At which biaxial strain in the (0001) plane does the minimum direct gap of Ga2In2SeS3 (P3m1) equal 1.381 eV, within 0.020 eV? The question is answered by HSE06@PBE calculations in GPAW 26.7.0. Structural relaxation preceded these calculations and was performed with PBE+D3(BJ). Runs are restricted to the settings 0, +0.5, +1 and +1.5 %.

At 0 %, the first run yields 1.602 eV. At the limit of the range the value obtained was higher than required. The search therefore moves inward to +0.5 %, for which the calculation gives 1.497 eV. A linear estimate from the last two runs places the target near +1.05 %. The closest available setting is +1 %, which gives 1.392 eV. As this is within the tolerance of the target value, no further runs were made. The search required three runs.